The task is to find the biaxial strain in the (001) plane at which the volume per atom of CoNi4Si10 (C2/m) reaches 13.255 Å³, within 0.010 Å³. Calculations with MACE-MPA-0 in MACE 0.3.16 answer this. Calculations are available only at -1, -0.5, 0, +0.5 and +1 %.

The first run is at 0 %. It gives 13.318 Å³.

A result that is too high calls for a change of setting. The change is chosen because stretching a crystal usually gives it more volume. -1 % is taken next. It yields 13.208 Å³.

A linear estimate gives about -0.57 %. The run is made at -0.5 %, as close as the settings allow. The result is 13.262 Å³.

The target of 13.255 Å³ is reached within the tolerance. The search ends after three runs.